At what biaxial strain in the (010) plane does the mean nearest-neighbour distance of Ni2Pd (Immm) reach 2.5409 Å, to within 0.0006 Å? We answer this with calculations using SevenNet-l3i5 in SevenNet. Runs are available at -2, -1, 0, +1 and +2 % only, so the answer must be sought among these settings.

Starting at -2 %, the result is 2.5426 Å.

The opening run, at an extreme setting, gave too high a value. That leaves settings on a single side. Next is -1 %, with a result of 2.5394 Å.

No available setting meets the tolerance. The target, 2.5409 Å, falls between the results at the neighbouring settings -2 % and -1 %, and the nearer of them is -1 %, giving 2.5394 Å. Interpolating linearly between the two, we would reach the target at roughly -1.5 %.